For ScRu (CsCl type), which biaxial strain in the (001) plane gives a basal-plane Drude plasma energy of 7.623 eV within 0.010 eV? Calculations with PBEsol in the unnamed plane-wave code decide. Only the settings -1, -0.5, +0.5 and +1 % are available for calculation.

The first run is at +1 % and gives 7.364 eV. Since the first run already sat at an end of the range and came out too low, every remaining candidate lies on one side of it. Next: −0.5 %. Result: 7.546 eV. Estimate (straight line, last two runs): −1.13 %. Available setting closest to it: −1 %, with 7.618 eV. The target is 7.623 eV, and this result is within the tolerance. Total: three runs.